To find a Young's modulus of 133 GPa, within 7 GPa, among 12 crystals of space group Pmmm, I ran SevenNet-0 calculations in SevenNet for one candidate after another. The table below gives the volume per atom of the candidates, taken from earlier calculations.

```
candidate,volume per atom (Å³)
ZrSiGeSnO8,11.01
CoNiW2,13.30
InCuAgRh,16.22
Fe2CoPt,12.30
InNiCuAg,15.27
HfVN2,10.52
Fe2Co3Ni3,10.97
FeCoAuPd,14.24
ZrHfSiGeO8,11.12
HfTiTaNbB8,9.24
MnCoNiPt,12.49
NiCuPdSb,14.89
```

Among crystals of space group Pmmm, a larger volume per atom has generally gone together with a lower Young's modulus in earlier results. The selection here is guided accordingly. Starting with InCuAgRh, the result is 83 GPa. That is too low, so the next candidate should have a smaller volume per atom: NiCuPdSb, at 14.89 Å³. It gave 52 GPa. Contrary to the expected trend, NiCuPdSb took the result further from the target. The volume per atom alone does not decide the outcome. Since the result is below the target, I chose a crystal with a smaller volume per atom, namely MnCoNiPt (12.49 Å³), which gave 138 GPa. The result agrees with 133 GPa, which identifies this crystal as the one sought.